The task is to find the biaxial strain in the (100) plane at which the volume per atom of PtSi (Pnma) reaches 15.4 Å³, within 0.1 Å³. Calculations with PBEsol in VASP answer it. Settings are fixed in advance. They are 0, +1, +2 and +3 %, and runs are possible at these only.

The search starts at 0 %. The result is 14.9 Å³. So far the result is too low. Since stretching a crystal usually gives it more volume, the search moves to +2 %. That run gives 15.2 Å³.

The last two runs define a straight line. It meets the target near +3.3 %. The run is made at +3 %, the nearest setting, and gives 15.4 Å³. The run at +3 % gives 15.4 Å³. That meets the target of 15.4 Å³. The search took three runs.